Using PBEsol in ABINIT 10.8.3, we look for the strain along [111] under uniaxial stress that brings the product of resistivity and mean free path of HfN (rock salt) to 6.58 ×10⁻¹⁶ Ω m², with a tolerance of 0.01 ×10⁻¹⁶ Ω m². The available settings are limited to -0.8, 0, +0.8 and +1.6 %.

We start at 0 % and get 6.48 ×10⁻¹⁶ Ω m². Since the value is too low and one run shows no direction, we add a run at -0.8 %. It comes out at 6.47 ×10⁻¹⁶ Ω m². Wrong direction. Switching to the other side, at +0.8 %, we get 6.58 ×10⁻¹⁶ Ω m². The result falls within the tolerance, so the search is finished after three runs.